Search among 15 crystals that contain antimony for a Fermi velocity of 7.366 ×10⁵ m/s, tolerance 0.300 ×10⁵ m/s. Method: PBE in GPAW 26.7.0, one candidate per run. The candidates and their mean nearest-neighbour distance, as found in earlier calculations, are as follows.

| candidate | structure | mean nearest-neighbour distance (Å) |
|---|---|---|
| PtSb | NiAs type | 2.788 |
| MgCuSbBr | P4/mmm | 2.676 |
| GaInSb2 | R-3m | 2.940 |
| BaSb2 | C2/m | 3.232 |
| AlBSbP | Pmm2 | 2.209 |
| AuSbTe2 | R3m | 2.910 |
| NiSb | P6_3/mmc | 2.516 |
| BSb | CsCl type | 2.766 |
| NaPdPtSb | P3m1 | 2.730 |
| InSb | C2/m | 3.281 |
| MgSiSb2 | R3m | 2.633 |
| HgSbSe2 | R-3m | 2.952 |
| CdAuSb | half-Heusler | 2.888 |
| MnIrSb | half-Heusler | 2.645 |
| InSb | rock salt | 3.063 |

In earlier results for crystals that contain antimony, mean nearest-neighbour distance and Fermi velocity mostly rise together. A larger mean nearest-neighbour distance points to a higher Fermi velocity. The next candidate is picked on that basis. GaInSb2 is calculated first and gives 8.760 ×10⁵ m/s. Too high, so we look for a smaller mean nearest-neighbour distance. PtSb has 2.788 Å. It gives 7.461 ×10⁵ m/s. The target was 7.366 ×10⁵ m/s. This crystal meets it, so the search stops.